### Finding a crystal with a given Young's modulus among crystals of three elements

Among 10 crystals of three elements, the one with a Young's modulus of 62.4 GPa is to be found, to within 4.0 GPa. The candidates are calculated one at a time in LAMMPS with EAM.

The table below gives the mean nearest-neighbour distance for each candidate, as obtained in earlier calculations.

```
candidate,structure,mean nearest-neighbour distance (Å)
FeCo3Ni,Cm,2.50
AlCu3Ag,R3m,2.66
TiAlAg,P3m1,2.89
Fe2CoPt,P-6m2,2.51
AgAuPt2,C2/m,2.77
Co3Ni3Pt2,P-4m2,2.54
AlFe2Co3,P-3m1,2.43
Fe2CoNi,R3m,2.52
Al5CoNi4,P4/m,2.44
Fe2Ni5Pd,Pmmm,2.50
```

From earlier results it is known that, for crystals of three elements, the Young's modulus is mostly lower when the mean nearest-neighbour distance is larger. This rule, which is limited to crystals of three elements, is followed here. A value of 109.6 GPa is obtained for Fe2CoPt, the first candidate. The result lies above the target. For this reason AlCu3Ag is taken next, as its mean nearest-neighbour distance is larger (2.66 Å). A value of 75.3 GPa is obtained. By a linear estimate through the last two points, a mean nearest-neighbour distance of about 2.72 Å would be needed. Of the candidates not yet calculated, AgAuPt2 comes nearest, at 2.77 Å, and its result is 129.0 GPa. With AgAuPt2, the search has moved away from the target, contrary to the rule of thumb. Mean nearest-neighbour distance is thus only a rough guide, and further candidates are tried. A larger mean nearest-neighbour distance should bring the value down, so TiAlAg is chosen, with 2.89 Å. Its result is 62.8 GPa. TiAlAg meets the target with 62.8 GPa, after four runs.